For MnCdCl4 (single layer), the biaxial strain in its plane is varied until the ionisation energy comes within 0.01 eV of 6.33 eV, with each setting calculated in GPAW 26.7.0 at the PBEsol level. Calculations can be performed only at 0, +1.2, +2.4 and +3.6 %.

The search is started at 0 %, where 6.21 eV is found. With the first run made at a limit of the range and its value too low, settings on only one side are left for consideration. +1.2 % is selected next. The result is 6.25 eV.

From a linear estimate based on the last two results, the target is expected near +3.6 %. The closest setting that can be used is +3.6 %, where 6.33 eV is obtained. With this result inside the tolerance, the search is complete after three runs.

A complete record of the runs is given in the following table, ordered as they were performed.

| strain (%) | ionisation energy (eV) |
|---|---|
| 0 | 6.21 |
| 1.2 | 6.25 |
| 3.6 | 6.33 |